## A crystal with a specified maximum zone-centre phonon frequency without LO shift from among crystals that contain antimony

We sought which of 9 crystals that contain antimony has a maximum zone-centre phonon frequency without LO shift of 228.8 cm⁻¹, within 20.0 cm⁻¹, calculating the maximum zone-centre phonon frequency without LO shift one candidate at a time with HSE06 in VASP. The mean nearest-neighbour distance of each candidate is known from earlier calculations and is listed in the following table.

\begin{tabular}{lrr}
\hline
candidate & structure & mean nearest-neighbour distance (Å) \\
\hline
HfIrSb & half-Heusler & 2.715 \\
AlSb & zinc blende & 2.672 \\
ZrIrSb & half-Heusler & 2.729 \\
MgInSb & half-Heusler & 3.058 \\
CsZnSb & P-6m2 & 3.111 \\
B2SbP & P-4m2 & 2.066 \\
TiIrSb & half-Heusler & 2.644 \\
InSbF6 & R-3 & 2.036 \\
MgAuSb & half-Heusler & 2.800 \\
\hline
\end{tabular}

In earlier results for crystals that contain antimony, crystals with a larger mean nearest-neighbour distance mostly had a lower maximum zone-centre phonon frequency without LO shift, which guides the selection here. We began with InSbF6, whose maximum zone-centre phonon frequency without LO shift comes out as 644.7 cm⁻¹. With the result above the target, we turned to ZrIrSb, whose mean nearest-neighbour distance of 2.729 Å is larger, and found 208.2 cm⁻¹. A linear estimate from the last two results places the target near a mean nearest-neighbour distance of 2.696 Å. The closest remaining candidate is HfIrSb, with 2.715 Å. It gives 182.2 cm⁻¹. For HfIrSb, the result moved away from the target rather than toward it, indicating that more than the mean nearest-neighbour distance is at play. Being too low, this led us to a candidate with a smaller mean nearest-neighbour distance, namely TiIrSb (2.644 Å), for which the calculation gives 237.3 cm⁻¹. With this result, the search has found the crystal it was looking for, after four runs.